Question: at which biaxial strain in the (010) plane does the mean nearest-neighbour distance of NiPdPt2Si4 (Pm) reach 2.3551 Å, within 0.0005 Å? Answered by calculations with LDA in VASP 6.6.1. Only the following settings are open for runs: -1.5, -1, -0.5 and 0 %.

Initial setting 0 %. Result: 2.3582 Å.

Current value: too high. Since stretching a crystal usually moves its atoms apart, the next setting is −1 %. Result: 2.3519 Å.

A straight line through the last two runs reaches the target at about −0.49 %. Nearest available setting −0.5 %: 2.3550 Å.

That meets the target 2.3551 Å within tolerance. Search stopped after three runs.

For reference, the full sequence of runs is tabulated below.

| strain (%) | mean nearest-neighbour distance (Å) |
|---|---|
| 0 | 2.3582 |
| −1 | 2.3519 |
| −0.5 | 2.3550 |